## How to tune the formation energy of AlGa3O6 (R3) through the share of Ga replaced by In

We look for the share of Ga replaced by In at which AlGa3O6 (R3) has a formation energy of −2.1102 eV/atom. A result within 0.0100 eV/atom of this counts as a match. All runs use SevenNet-l3i5 in SevenNet. Only the following settings are open to us for calculations: 0, 33.3, 66.7 and 100 %. Any answer must come from one of these.

We begin at 100 %. This first run gives −1.8836 eV/atom. With 33.3 %, the next run gives −2.0207 eV/atom. We chose this setting because the first run, made at one end of the range, gave a value that was too high, which leaves only the settings on one side. The value moved toward the target without reaching it. The next run goes further, to 0 %, and gives −2.1136 eV/atom. This is within the tolerance, so we stop. In total the search needed three runs. To hit −2.1102 eV/atom exactly, we would need a setting of about 1.2 %, as an interpolation between the runs shows.